The search is for a crystal among 13 crystals of two elements whose density is 10.62 g/cm³ within 0.30 g/cm³. Calculations with PBE in VASP are done for one candidate at a time. Already known for each candidate is the mean atomic mass, as listed here:

```
candidate           mean atomic mass (u)
CsBr (zinc blende)                   106
B5N (F-43m)                           11
B3N (P-4m2)                           12
HfTa (P6_3/mmc)                      180
HgOs3 (Cu3Au type)                   193
Lu3Au (Im-3m)                        180
Al3H (Cu3Au type)                     20
LiBe (P2_1/m)                          8
Si3Sn4 (R32)                          80
Sm3Ta (Cu3Au type)                   158
CdTe (NiAs type)                     120
BiP2 (P4/mbm)                         90
In2Ge (P6/mmm)                       101
```

Previous results on crystals of two elements were used as a guide. For these, a higher mean atomic mass has mostly been accompanied by a higher density.

The first candidate is Sm3Ta, for which a density of 9.31 g/cm³ is obtained.

The value is too low. A candidate with a higher mean atomic mass, HfTa at 180 u, was calculated next and yields 10.72 g/cm³.

This crystal is thus the one that was sought, found after two runs.